# Adjustment of biaxial strain in the (0001) plane to meet a density specification for HfTa2C3 (P-3m1)

Question: at which biaxial strain in the (0001) plane does the density of HfTa2C3 (P-3m1) reach 13.7 g/cm³, within 0.1 g/cm³? Calculations with PBE in VASP 6.6.1 are used to answer it. Runs are available only at -3.6, -2.4, -1.2 and 0 %.

The first run, at -3.6 %, gives 14.4 g/cm³. Current result: too high. It is known that stretching a crystal usually lowers its density. That points to -2.4 %, which gives 14.2 g/cm³. On a linear estimate the target lies at about +0.6 %. Running at the nearest available setting, 0 %, yields 13.7 g/cm³. Since this is within tolerance, the search ends after three runs.